Picking out one of the crystals of space group C2/m by its formation energy

Which of these 17 crystals of space group C2/m has a formation energy of -0.62 eV/atom, within 0.10 eV/atom? We find out by calculating formation energy for one candidate after another with r2SCAN+rVV10 in the unnamed code.

From earlier calculations we already know the mean nearest-neighbour distance for every candidate. The table lists them.

```
candidate  mean nearest-neighbour distance (Å)
Ca3MgCl8                                2.6066
Ta8Nb2B5                                2.2422
Mg4Zn3O7                                2.0935
MnRu5Sn6                                2.6748
Na2Nb4O11                               1.8921
GePb3Se4                                2.6532
AlIn6N7                                 2.2071
Bi4Te3S3                                2.8529
TaMo2S6                                 2.4068
Sr4MnCuO6                               2.1125
TaAg5                                   2.7911
AlGa6N7                                 2.0737
PdSiS3                                  2.1787
Sc4AlN5                                 2.1727
Ba2LaNbO6                               2.1744
TiPtS4                                  2.4062
Ti2TaSe6                                2.5541
```

For crystals of space group C2/m, a larger mean nearest-neighbour distance has mostly gone with a higher formation energy in earlier results, so that's a useful guide here.

We begin with AlIn6N7 and get a formation energy of -0.15 eV/atom. Too high. Next is Mg4Zn3O7, whose mean nearest-neighbour distance is smaller at 2.0935 Å, and it gives -2.41 eV/atom. From a straight line through the last two results, the target sits at about 2.1835 Å in mean nearest-neighbour distance. Nearest of the remaining candidates is PdSiS3 (2.1787 Å), which gives -0.69 eV/atom. This one meets the target of -0.62 eV/atom within the tolerance, which makes it the crystal we were after.